Here is how I found the biaxial strain in the (10-10) plane at which SrHfCu10 (P6/mmm) has a mean nearest-neighbour distance of 2.5007 Å, to within 0.0020 Å. All runs were done with PBEsol in Quantum ESPRESSO. I should add that I can only run the calculations at -1.5, -0.75, 0, +0.75 and +1.5 % and at nothing in between.

The first setting was 0 %, with a result of 2.5137 Å. The value so far was too high, and since stretching a crystal usually moves its atoms apart, the next setting had to lie on the side that corrects this. I chose -0.75 %, which gave 2.5020 Å. Since this lies within the tolerance, the search was complete after two runs.